Using HSE03 in VASP 6.6.1, we go through 8 crystals of three elements one at a time, looking for a minimum direct gap of 6.021 eV within 0.200 eV. The structures used here had already been relaxed with PBE. We start from the known mean atomic mass of each candidate:

| candidate | mean atomic mass (u) |
|---|---|
| TiSi2O6 (C2) | 22.23 |
| InCuO2 (P6_3/mmc) | 52.59 |
| AlBN2 (P3m1) | 16.45 |
| In3AsP2 (P3m1) | 80.22 |
| Ga2SbAs (P-4m2) | 84.03 |
| MgZn3O4 (Pm-3m) | 35.56 |
| TiSiC2 (P6_3mc) | 24.99 |
| YNbO4 (P-4m2) | 40.97 |

Earlier results give a guide for crystals of three elements: when the mean atomic mass is higher, the minimum direct gap is mostly smaller.

Starting with In3AsP2, we get 0.580 eV. Since the result is below the target, we pick AlBN2, with a lower mean atomic mass of 16.45 u. Result: 6.083 eV. That is within the tolerance, so the search is over.